Choice of a crystal among crystals of space group Pmm2 by band gap

Among 10 crystals of space group Pmm2, which one reaches a band gap of 4.15 eV within 0.10 eV? LAK calculations in VASP 6.6.1 test one candidate at a time. From earlier calculations, the candidates have the following values of formation energy:

```
candidate  formation energy (eV/atom)
BaPbPBr                         -1.04
KScZr2O6                        -3.38
TaWC2                           -0.14
VWC2                            -0.08
MgZnTeSe                        -0.94
Sr2TiSnO6                       -3.02
KScSn2O6                        -2.32
NbWC2                           -0.12
SrPbPBr                         -1.03
KScTi2O6                        -3.30
```

The search is guided by a trend seen in earlier results for crystals of space group Pmm2: where the formation energy is higher, the band gap is mostly smaller.

The calculation for MgZnTeSe comes first and yields 2.06 eV.

The value is too low. With a lower formation energy of -3.02 eV/atom, Sr2TiSnO6 is next and gives 2.59 eV.

To raise the result, a crystal with a lower formation energy is taken: KScZr2O6 (-3.38 eV/atom). Its result is 4.11 eV.

At 4.11 eV, KScZr2O6 reaches the target of 4.15 eV, after three runs.